The biaxial strain in the (001) plane at which Ba2ZrPbO6 (P4/mmm) reaches a given band gap

At what biaxial strain in the (001) plane does the band gap of Ba2ZrPbO6 (P4/mmm) come to 0.425 eV, within 0.008 eV? This is answered by calculations with AM05, carried out in SIESTA. All crystal structures in this set come from an earlier relaxation with PBEsol. The data set contains runs for -1.2, 0, +1.2 and +2.4 %, and for no other settings.

Starting at 0 %, the calculation gives 0.375 eV. The value is below the target, and a single run does not show the direction to take. A second run at -1.2 % gives 0.427 eV. The result is within the tolerance, so the search stops here.